A crystal with the target transverse speed of sound among crystals of two elements

Among 11 crystals of two elements, I searched for one with a transverse speed of sound of 4.3 km/s, to within 0.1 km/s, calculating candidates one by one with r2SCAN in GPAW 26.7.0.

The mean atomic mass is already known for every candidate and is listed below.

```
candidate,mean atomic mass (u)
ZnSe (wurtzite),72
LiSb (P4/mmm),64
YAl3 (Cu3Au type),42
NbC (WC type),52
WGe (WC type),128
NbAl (Cmmm),60
ScB2 (P6/mmm),22
CaIn3 (Cu3Au type),96
GeSn (wurtzite),96
CuCl (zinc blende),49
SiGe (Pmma),50
```

Among crystals of two elements, a higher mean atomic mass has mostly gone with a lower transverse speed of sound in earlier results, so I let that guide which candidate to try.

Starting with ScB2, I obtain a transverse speed of sound of 7.4 km/s. The result is too high. Next is ZnSe, whose mean atomic mass is higher at 72 u, and it gives 2.4 km/s. Going by a straight line through the last two results, the target lies near a mean atomic mass of 53 u. The closest remaining candidate is NbC, at 52 u, which gives 3.5 km/s. Drawing a straight line through the two most recent results, the target corresponds to a mean atomic mass of roughly 37 u. Of the candidates left, YAl3 (42 u) is nearest, and its result is 4.3 km/s. This is the crystal I was looking for.